# Volume per atom of K2SrH2Br2 (P4/mmm) as a function of pressure

K2SrH2Br2 (P4/mmm): vary pressure until the volume per atom is 23.2 Å³ (tolerance 0.4 Å³). Calculated with PBE+D3(BJ) using VASP. Runs are available only at 0, 2, 4 and 8 GPa.

Start at 2 GPa. Result: 27.7 Å³.

4 GPa was chosen next because pressure lowers the volume per atom and the value so far is too high. It gives 25.7 Å³.

A line through the last two results gives about 6.5 GPa. Nearest setting is 8 GPa, result 23.3 Å³.

The result is close enough to 23.2 Å³. Search ends.